This search varies the strain along [010] under uniaxial stress for Ta3CN2 (Amm2). The target is a volume per atom of 11.777 Å³, give or take 0.009 Å³. The calculations use PET-OMat-S in UPET. Runs are possible only at 0, +0.75, +1.5 and +2.25 %.

At 0 %, the first run yields 11.754 Å³. So far the result is too low. Since stretching a crystal usually gives it more volume, the next run uses +1.5 %. The result is 11.845 Å³.

The target lies between the results at 0 % and +1.5 %. The next run is at +0.75 %, between the two. It gives 11.801 Å³. No setting meets the target. The results for the neighbours 0 % and +0.75 % bracket 11.777 Å³, but both miss the tolerance. The nearest is 0 %, at 11.754 Å³. Linear interpolation puts the target near +0.37 %.